Picking out a crystal of wanted density of states near the Fermi level from crystals that contain tantalum

Which of 12 crystals that contain tantalum has a density of states near the Fermi level of 0.48 states/eV per atom, within 0.04 states/eV per atom? We calculate the density of states near the Fermi level one candidate at a time with PBEsol in VASP.

Earlier calculations give the mean nearest-neighbour distance of each candidate, listed below.

```
candidate    structure  mean nearest-neighbour distance (Å)
TaWN2             Pmm2                                 2.20
LaTaGe2O6       P4/mmm                                 2.21
TaNb3C2N2           Pm                                 2.21
TiTaAlC          P-3m1                                 2.31
TaSnPbC           P3m1                                 2.31
TaAlCo            Cmmm                                 2.65
Ti3Ta2WSi2          Pm                                 2.61
TaNbC             P3m1                                 2.18
TiTaSi2           Immm                                 2.56
Ta2Cr2CN3         C2/m                                 2.06
TaNbCN          P4/mmm                                 2.20
TaCu3       Cu3Au type                                 2.66
```

Guiding the search is a trend seen earlier in crystals that contain tantalum, whose members with a larger mean nearest-neighbour distance mostly show a higher density of states near the Fermi level.

First up is TaCu3: 1.50 states/eV per atom. With the result too high, we turn to TaNbC, which has a smaller mean nearest-neighbour distance (2.18 Å). Result: 0.30 states/eV per atom. Too low. Moving to a larger mean nearest-neighbour distance, we try TiTaAlC (2.31 Å) and get 0.27 states/eV per atom. Contrary to the rule of thumb, TiTaAlC moved further from the target. Mean nearest-neighbour distance alone does not decide the outcome, and we carry on. Since the result falls short, the next pick has a larger mean nearest-neighbour distance: TiTaSi2 at 2.56 Å, yielding 0.48 states/eV per atom. With 0.48 states/eV per atom, TiTaSi2 reaches the target of 0.48 states/eV per atom. This took four runs.